Matching a target density of states near the Fermi level within a set of crystals of space group P4/mmm

Here the search is over 12 crystals of space group P4/mmm for a density of states near the Fermi level of 0.561 states/eV per atom, allowing 0.020 states/eV per atom. The calculations are done one at a time with LDA in Quantum ESPRESSO. Before these calculations, the structures had been relaxed with a different method, PBEsol.

Each candidate's mean atomic mass is known beforehand and shown below.

```
candidate    mean atomic mass (u)
InAg                       111.34
KLaNb2O6                    45.98
OsTcO6                      47.90
Zr2BC                       51.32
NbCrN2                      43.23
Sr2TiNbO6                   41.20
HfTiN2                      63.59
FeCo2Pd                     70.03
SrMg2Tl                     85.15
Fe5Co2NiPt2                 84.59
TiAl5WMo                    57.82
TiTaRu2                    107.74
```

To choose the next candidate, it helps that for crystals of space group P4/mmm a higher mean atomic mass has mostly gone with a higher density of states near the Fermi level in earlier results.

1. I started with TiTaRu2, whose density of states near the Fermi level comes out as 0.785 states/eV per atom.
2. This is too high. Going to a lower mean atomic mass leads to SrMg2Tl, at 85.15 u, which gives 0.555 states/eV per atom.

With this result the crystal counts as a match for 0.561 states/eV per atom, and no further candidates need to be checked.